For LuCuSn (P6_3mc), the biaxial strain in the (10-10) plane is varied until the calculated density equals 9.481 g/cm³ within 0.020 g/cm³. All runs use r2SCAN in GPAW 26.7.0. Calculations are available only at the settings -1.6, -0.8, 0, +0.8 and +1.6 %.

At 0 %, the first calculation yields 9.678 g/cm³. At this stage the value was too high. It is known that stretching a crystal usually lowers its density. The search therefore turned to +1.6 %, and the result was 9.470 g/cm³. That result is within the tolerance, and the search is complete after two runs.